**Matching a target elastic constant C44 within a set of crystals that contain aluminium**

This search asks which of 12 crystals that contain aluminium reaches an elastic constant C44 of 42 GPa, with a tolerance of 4 GPa. The calculations use PET-MAD-S 1.6+D3(BJ) in UPET and treat the candidates one by one.

Earlier calculations have already provided the formation energy for every candidate, as shown in the table below.

<table>
<tr><th>candidate</th><th>formation energy (eV/atom)</th></tr>
<tr><td>Al2BP2N (P3m1)</td><td>-0.60</td></tr>
<tr><td>YAlN2 (R-3m)</td><td>-1.59</td></tr>
<tr><td>AlGa2P3 (P3m1)</td><td>-0.59</td></tr>
<tr><td>AlIn4Sb5 (R3m)</td><td>-0.20</td></tr>
<tr><td>AlGa2Sb3 (P3m1)</td><td>-0.22</td></tr>
<tr><td>Al5GaN6 (P31m)</td><td>-1.53</td></tr>
<tr><td>GaAlN2 (P3m1)</td><td>-1.20</td></tr>
<tr><td>Al2AsP (R3m)</td><td>-0.65</td></tr>
<tr><td>AlGa2N3 (P3m1)</td><td>-1.04</td></tr>
<tr><td>AlN (wurtzite)</td><td>-1.69</td></tr>
<tr><td>AlGa2As3 (P3m1)</td><td>-0.49</td></tr>
<tr><td>Y2Sc3Al2N7 (R3m)</td><td>-1.88</td></tr>
</table>

A helpful pattern comes from earlier results for crystals that contain aluminium: when the formation energy is higher, the elastic constant C44 is mostly lower. We use this to decide where to look.

Our first choice is AlGa2N3. Its elastic constant C44 turns out to be 102 GPa. This is too high, so we next try a crystal with a higher formation energy: AlGa2Sb3, whose formation energy is -0.22 eV/atom. It gives 24 GPa. Estimate by straight line: formation energy ≈ -0.41 eV/atom. Next AlGa2As3 (-0.49 eV/atom): 36 GPa. A linear estimate from the last two results gives a formation energy of about -0.62 eV/atom. The closest remaining candidate is Al2BP2N, at -0.60 eV/atom. The result is 59 GPa. From a linear estimate based on the last two results, the target lies at a formation energy of about -0.52 eV/atom. Among those left, AlGa2P3 is nearest (-0.59 eV/atom) and gives 43 GPa. This crystal therefore meets the target of 42 GPa within the tolerance, and the search stops after five runs.